Target minimum optical phonon frequency: a search through crystals that contain magnesium

Among 14 crystals that contain magnesium, one with a minimum optical phonon frequency of 31.03 cm⁻¹ is sought. The tolerance is 7.00 cm⁻¹. Calculations use WC in SIESTA and cover one candidate per run.

The following table gives each candidate with its mean atomic mass, known beforehand.

```
candidate          mean atomic mass (u)
MgGa2Sb2 (R-3m)                      81
MgHgPb2As4 (I-4)                    117
MgRu (P4/mmm)                        63
MgHfSi (P6_3/mmc)                    77
MgCuS2 (C2/m)                        38
MgSiO3 (R32)                         20
MgHg2TeSe2 (Immm)                   119
Mg3SO2 (P-3m1)                       23
Mg2CdAg (Heusler)                    67
MgZnO2 (R3m)                         30
MgHfN2 (I4_1/amd)                    58
MgCdS2 (R3m)                         50
MgS3 (P-42_1m)                       30
MgSc2S4 (spinel)                     35
```

Guide for the search: earlier results for crystals that contain magnesium. In these, the minimum optical phonon frequency is mostly lower where the mean atomic mass is higher.

First, Mg2CdAg is tried. Its minimum optical phonon frequency is 89.37 cm⁻¹. Too high. The next pick is MgGa2Sb2, whose mean atomic mass is higher, at 81 u. It gives 53.51 cm⁻¹. The last result is too high. A crystal with a higher mean atomic mass is next. This is MgHgPb2As4, with a mean atomic mass of 117 u. It gives 26.63 cm⁻¹. The condition is fulfilled by this crystal. No further candidates are examined.